The task is to find, among 12 films that contain tin, a crystal with a work function of 5.0 eV, to within 0.1 eV. Each candidate is calculated separately with PBEsol in the unnamed code. Earlier calculations provide a useful starting point. The table lists the mean nearest-neighbour distance of every candidate.

\begin{tabular}{lrrr}
\hline
candidate & crystal structure & film & mean nearest-neighbour distance (Å) \\
\hline
Ni3Sn2Sb2(001) & C2/m & 10.2 Å & 2.542 \\
Rh2Sn(010) & Pnma & 8.4 Å & 2.619 \\
In3Sn(010) & Cm & 5.5 Å & 2.876 \\
SnPb4Se5(11-20) & R-3m & 6.4 Å & 2.811 \\
SnTeSe(11-20) & P3m1 & 10.3 Å & 2.741 \\
VReSi2Sn2(100) & – & 8 Å, Sn at the surface & 2.645 \\
Si2GeSnC2(100) & I-4m2 & 5.2 Å & 2.015 \\
Si4Ge6SnPb(010) & Cm & 6.1 Å & 2.467 \\
PtSnTe4(100) & C2/m & 16.4 Å & 2.749 \\
FeSn(10-10) & P6/mmm & 16.5 Å & 2.582 \\
Cu2AgSn(100) & Pmn2\_1 & 4.4 Å & 2.613 \\
InSnBi(100) & I4mm & 5.4 Å & 3.156 \\
\hline
\end{tabular}

For films that contain tin, earlier results suggest a pattern. Where the mean nearest-neighbour distance is larger, the work function is mostly smaller. We let this guide the search.

The first candidate is Rh2Sn(010), which gives 4.6 eV. Too low. To bring the value up, we move to a smaller mean nearest-neighbour distance. The next candidate is Si4Ge6SnPb(010) with 2.467 Å, and it gives 4.8 eV. We are below the target, so the next crystal should have a smaller mean nearest-neighbour distance. Si2GeSnC2(100) fits, with 2.015 Å, and gives 5.0 eV. That is close enough to 5.0 eV, and the search ends with this crystal.